The task was to find the biaxial strain in the (110) plane that brought the density of CoNi3Cu8 (Pm-3m) to 7.51 g/cm³, within 0.01 g/cm³. Each run was a PBE calculation done in VASP 6.6.1. We restricted ourselves to -3.6, -2.4, -1.2 and 0 %, because no calculations could be carried out at any other setting.

We started at 0 % and got 7.40 g/cm³. We were too low at this stage. Since stretching a crystal usually lowers its density, we moved to −1.2 %, on the side that should correct this. That run gave 7.44 g/cm³. Using a linear estimate from the last two runs, we expected the target at about −3.3 %. The run at −3.6 %, the nearest available setting, gave 7.60 g/cm³. From the last two points, a straight line gave about −2.2 % for the target. The nearest available setting was −2.4 %. It gave 7.51 g/cm³. This met the target of 7.51 g/cm³ within the tolerance, so we stopped.

The table below lists all the runs described above, in the order in which they were made.

```
strain (%),density (g/cm³)
0,7.40
-1.2,7.44
-3.6,7.60
-2.4,7.51
```